We want to find the pressure at which LiZr2BiSe6 (Pmm2) has a lattice parameter a of 5.0970 Å, give or take 0.0030 Å. To find it, we run LDA calculations in SIESTA. The available settings are limited to 0, 0.5, 1, 1.5 and 2 GPa.

Our first try is at 0 GPa, which gives 5.1064 Å.

Our current value is too high, and pressure usually shortens the lattice parameters. The search therefore moves to 1 GPa, which gives 5.0753 Å.

A linear estimate from the last two runs points to about 0.30 GPa. The nearest setting we can use is 0.5 GPa, and it gives 5.0909 Å.

Here the search finds no suitable setting. Neighbours 0 GPa and 0.5 GPa give results on either side of 5.0970 Å, and both are outside the tolerance. The best we can do is 0.5 GPa, at 5.0909 Å. Interpolating in a straight line between the two results, the target would be reached at about 0.30 GPa.